Target: a change in volume per atom of 1.939 %, within 0.100 %. Candidates: 16 indium-doped crystals. Each is calculated with PBEsol in VASP, one at a time.

Earlier calculations provide the distance to the site's neighbours for all candidates. They are listed here.

| candidate | crystal structure | defect | mean distance to neighbours (Å) |
|---|---|---|---|
| GaN | zinc blende | In-doped, cell of 32 atoms | 2.1131 |
| PtBi2 | P31m | In-doped, cell of 27 atoms | 2.7657 |
| Li2PtH4 | I4/mmm | In-doped, cell of 28 atoms | 1.7747 |
| NbMoN2 | P-3m1 | In-doped, cell of 32 atoms | 2.3180 |
| Al2Ga4As3N3 | P3m1 | In-doped, cell of 36 atoms | 2.2917 |
| Ru4Si3Ge | R3 | In-doped, cell of 32 atoms | 2.7816 |
| TiSi | Cmmm | In-doped, +0.8% biaxial strain in the (010) plane, cell of 32 atoms | 2.8056 |
| ZnSnO3 | R32 | In-doped, cell of 40 atoms | 2.1843 |
| AlGa2P3 | P3m1 | In-doped, cell of 48 atoms | 2.4938 |
| AlGa3PN3 | P3m1 | In-doped, cell of 32 atoms | 2.1627 |
| CdO | wurtzite | In-doped, −1% biaxial strain in the (0001) plane, cell of 36 atoms | 2.0848 |
| Li2Cr3TeO8 | R-3m | In-doped, cell of 28 atoms | 2.1702 |
| ZnCu2O4 | I4_1/amd | In-doped, cell of 28 atoms | 2.0704 |
| Ge2SiN4 | P2_1/m | In-doped, cell of 28 atoms | 2.0345 |
| Hf3Sn3N8 | R-3m | In-doped, cell of 28 atoms | 2.2733 |
| Cu2HgSiS4 | Pmn2_1 | In-doped, cell of 32 atoms | 2.6315 |

Among indium-doped crystals, earlier results link a larger distance to the site's neighbours to a smaller change in volume per atom in most cases. We use this to choose. We start with In-doped AlGa2P3, which gives 0.850 %. Too low. Next is In-doped Al2Ga4As3N3, whose distance to the site's neighbours is smaller at 2.2917 Å. The result is 1.270 %. A linear estimate from the last two results gives a distance to the site's neighbours of about 1.9698 Å. The closest remaining candidate is In-doped Ge2SiN4 (2.0345 Å), which gives 3.488 %. A straight line through the last two results puts the target at a distance to the site's neighbours of about 2.2141 Å. Of those left, In-doped ZnSnO3 is nearest, with 2.1843 Å. It gives 0.143 %. The linear estimate for the distance to the site's neighbours is about 2.1039 Å. In-doped GaN comes closest among the remaining candidates, at 2.1131 Å. Result: 1.985 %. This is the crystal sought. The search ends after five runs.